Using SCAN in VASP, the band gap is calculated for one candidate after another, in order to find which of 9 crystals that contain germanium reaches 2.347 eV within 0.200 eV. The crystal structures had been relaxed with r2SCAN before these calculations.

The following table gives the mean atomic mass of all candidates, as known beforehand.

```
candidate,mean atomic mass (u)
W3Si5Ge (Fmm2),85.0
Si3Ge4Sn (Cm),61.7
HfGeO4 (R-3m),52.5
Si3GeO8 (C2),23.7
SiGeO4 (C2),27.5
Ge4Te3Se (C2/m),94.0
ZrGe2O6 (Immm),36.9
ScCdGe (P6_3mc),76.7
Si6Ge3Sn3N16 (P1),34.5
```

Among crystals that contain germanium, the band gap has in earlier results mostly fallen as the mean atomic mass rises, and the search is guided accordingly. The search begins with ScCdGe. Its band gap is calculated to be 0.000 eV. As the value falls short of the target, the next candidate should have a lower mean atomic mass. This is HfGeO4, at 52.5 u, which gives 4.997 eV. A straight line through the last two results puts the target at a mean atomic mass of about 65.3 u. Of the crystals left, Si3Ge4Sn comes nearest, with 61.7 u. It gives 0.304 eV. Since the required mean atomic mass should lie between 52.5 u and 61.7 u, as the results and the guiding rule indicate, and since no untried candidate has a mean atomic mass in that interval, the search closes without a result. The closest value found was Si3Ge4Sn's, 0.304 eV.